The question here is which of 10 crystals that contain magnesium has a density of 2.776 g/cm³, within 0.080 g/cm³. The density is calculated for one candidate at a time with r2SCAN in VASP.

The following table lists the known mean atomic mass of each candidate.

\begin{tabular}{lrr}
\hline
candidate & structure & mean atomic mass (u) \\
\hline
MgSnS2 & Pmm2 & 52 \\
MgZn5TeSe3S2 & Pm & 65 \\
MgSnO2 & P4/nmm & 44 \\
Mg5TeSeS3 & Imm2 & 42 \\
Mg5PbTe2Se4 & Cm & 75 \\
CaMgPb2P4 & I-4 & 75 \\
MgZrInIr & F-43m & 106 \\
Mg3Si2GeP6 & P31m & 32 \\
Li2MgCd & P6\_3/mmc & 38 \\
BaMgS2O7 & Ama2 & 31 \\
\hline
\end{tabular}

Among crystals that contain magnesium, earlier results show that those with a higher mean atomic mass mostly have a higher density. This guides the choice of the next candidate. Starting the search, MgZn5TeSe3S2 is calculated first and gives 4.671 g/cm³. With the last result too high, Mg5TeSeS3 is chosen next for its lower mean atomic mass of 42 u. Its calculation gives 2.792 g/cm³. Since the result lies within the tolerance around the target of 2.776 g/cm³, this crystal is the one sought, and the search is complete.